Ba3SrSi8 (Cmmm): solving for the biaxial strain in the (001) plane that yields a given strain normal to the plane

At what biaxial strain in the (001) plane does Ba3SrSi8 (Cmmm) reach a strain normal to the plane of 0.563 %, to within 0.200 %? To find out, we run PBEsol calculations in GPAW at several settings. You can choose from -1.6, -0.8, +0.8 and +1.6 %. Other settings cannot be run.

The first run, at +1.6 %, gives -1.361 %. So far the value is too low, and a crystal that is stretched in a plane usually gets thinner across it. That points to -0.8 % as the next setting, and it gives 0.589 %.

That is close enough to 0.563 %, and the search ends after two runs. An interpolation between the calculated points puts exactly 0.563 % at around -0.768 %.